**Status of the search among crystals that contain nitrogen for a wanted longitudinal speed of sound**

This search covers 12 crystals that contain nitrogen. The target is a longitudinal speed of sound of 9.14 km/s, with a tolerance of 0.10 km/s, and I calculate the candidates singly with PET-MAD-S 1.6 in UPET 0.3.1. Before choosing, I collected the volume per atom of each candidate from earlier calculations, as shown in the following table.

```
candidate   structure  volume per atom (Å³)
ZrTaN2          P-6m2                  11.2
Nb3CN2           C2/m                  11.0
Zr2CN            Pmmm                  12.7
ZrHf5N4            Pm                  14.0
Ta2Nb3N5         R-3m                  10.8
ScInN2            R3m                  15.1
Ti2NbN3         P-3m1                   9.9
ZrHf2C2N         P3m1                  12.4
MgCd2C3N6        C2/m                  12.4
Al2Ga3InN6         Cm                  11.7
InB3N4           P3m1                   8.0
HfMo2N3            Cm                  10.7
```

I used a trend from earlier results for crystals that contain nitrogen. Those with a larger volume per atom mostly have a lower longitudinal speed of sound.

The first calculation, for Zr2CN, gives 7.78 km/s. Since the result is too low, I moved to HfMo2N3, whose volume per atom is smaller at 10.7 Å³. The result is 6.65 km/s. The rule of thumb failed for HfMo2N3, whose result moved away from the target. The volume per atom alone does not settle it, so the search continues. Since the result is too low, I moved to InB3N4, whose volume per atom is smaller at 8.0 Å³. The result is 9.08 km/s. With this result, I have found the crystal I was looking for, after three runs.